Using SevenNet 0.13.0 with SevenNet-l3i5, the mean nearest-neighbour distance is calculated for one candidate at a time, to find which of 11 crystals of three elements has a value of 1.436 Å, within 0.030 Å.

The table below lists the known mean atomic mass for each of the candidates.

```
candidate	mean atomic mass (u)
ZrVC2 (P4/nmm)	41.5
CoNiO3 (R3c)	33.1
CrCoGe (P6_3/mmc)	61.2
GaBiO4 (P3_121)	57.1
ZrCdF6 (R-3m)	39.7
ZnGeO3 (R3c)	37.2
Na2PtH6 (Fm-3m)	27.5
Cs3AlF6 (Fm-3m)	54.0
Sr2PdS3 (Immm)	63.0
GeCO4 (Cc)	24.8
In8CdAu (C222)	122.8
```

Previous results for crystals of three elements indicate that the mean nearest-neighbour distance is mostly larger where the mean atomic mass is higher. This relation guided the search.

The search starts with ZrVC2, which gives 2.137 Å.

The result lies above the target, so GeCO4 is tried next, as its mean atomic mass is lower (24.8 u). It gives 1.456 Å.

This matches the target of 1.436 Å within the tolerance, so the search among the crystals ends here.